The target is a static permittivity of 8.83 for KMgF3 (cubic perovskite), within 0.09, and the variable to adjust is the biaxial strain in the (001) plane. Each run was a calculation with PBE in VASP. For this part of the report, the only settings that could be modelled were 0, +1.2, +2.4 and +3.6 %.

Starting at 0 % gives a value of 6.91. The first run used the setting at one end of the available range, and the value it gave was too low. This meant that only the settings on one side of it were left to try, so the next run used +1.2 %, which gave 7.27. This is closer but still short of the target, so I moved further in the same direction to +2.4 %, which gives 7.85. A linear estimate from the last two runs puts the target at roughly +4.4 %, so the next run was at +3.6 %, the closest setting available. It gives 8.77. The result is within the tolerance of the target, so the search finished after four runs.